**Locating the biaxial strain in the (0001) plane that yields a desired density for Nb7Co6 (R-3m)**

The aim is a density of 8.94 g/cm³ (tolerance 0.01 g/cm³) for Nb7Co6 (R-3m), to be reached by varying the biaxial strain in the (0001) plane. Calculations use PET-OMat-S in UPET 0.3.1. The accessible settings are restricted to -1.5, -0.75, 0, +0.75 and +1.5 %.

A first calculation at +0.75 % returns 8.80 g/cm³.
-0.75 % is chosen next because the value is too low and stretching a crystal usually lowers its density. This run gives 8.94 g/cm³.
No further adjustment is required, as this result meets the tolerance.